A search by mean nearest-neighbour distance among crystals of space group Immm

The task: among 10 crystals of space group Immm, find a crystal with a mean nearest-neighbour distance of 2.975 Å, within 0.030 Å. VASP 6.6.1 with PBEsol calculates one candidate after another. The following table shows the mean atomic mass, known in advance for every candidate.

```
candidate,mean atomic mass (u)
Mg2SnTe3,92
YAl4N5,27
Sr2CaF6,37
ZrV2N3,39
K2PdS2,50
Ti3Nb2N5,40
Sn3Se2S,91
Mg4CdO5,29
HfIn2N3,75
Ca3Zn4P4,46
```

The choice follows a trend from earlier results for crystals of space group Immm: those with a higher mean atomic mass mostly have a larger mean nearest-neighbour distance.

1. The search starts with ZrV2N3, whose mean nearest-neighbour distance comes out as 2.057 Å.
2. A higher mean atomic mass should raise the value, so we try Mg2SnTe3 (92 u) and find 2.976 Å.

This crystal is therefore the one the search looks for.